We screen 12 crystals of space group Pmm2 for a maximum zone-centre phonon frequency without LO shift of 649.33 cm⁻¹, within 20.00 cm⁻¹, calculating one candidate after another with r2SCAN in the unnamed code. Each candidate's volume per atom, as obtained in earlier calculations, is given in the table.

| candidate | volume per atom (Å³) |
|---|---|
| GaIn5N6 | 14.84 |
| AlTlAsP | 24.97 |
| ZrSn2Pb3O9 | 14.03 |
| Al6Sb5P | 27.78 |
| MgZn5Te6 | 29.41 |
| PtIrWMo | 14.97 |
| Al5InP6 | 21.32 |
| AgPtW2 | 15.66 |
| PtIrW2 | 15.03 |
| NbWCN | 10.69 |
| TaVN2 | 9.72 |
| ZrHf2Pb3O9 | 14.40 |

The choice is guided by earlier results for crystals of space group Pmm2: where the volume per atom is larger, the maximum zone-centre phonon frequency without LO shift is mostly lower. We start with AgPtW2, which gives 206.97 cm⁻¹. To raise the result, TaVN2 is chosen for its smaller volume per atom of 9.72 Å³. It gives 647.09 cm⁻¹. With the target of 649.33 cm⁻¹ met within tolerance, this crystal ends the search. In total, two runs were made.